### Pressure as a means of setting the lattice parameter a of LaLuRu6Si4 (P6/mmm)

For LaLuRu6Si4 (P6/mmm), we seek the pressure that brings the lattice parameter a to 5.4947 Å, allowing a deviation of 0.0030 Å. The values come from UPET calculations with PET-OMAD-S. Calculations are available at 0, 1.5, 3 and 4.5 GPa and at no other settings.

The search opens with a run at 0 GPa, which gives 5.5124 Å.

So far the result is too high. It is known that pressure usually shortens the lattice parameters, and this points the search toward 1.5 GPa. The value there is 5.4949 Å. Here the result agrees with the target of 5.4947 Å to within the tolerance, and the search closes after two runs.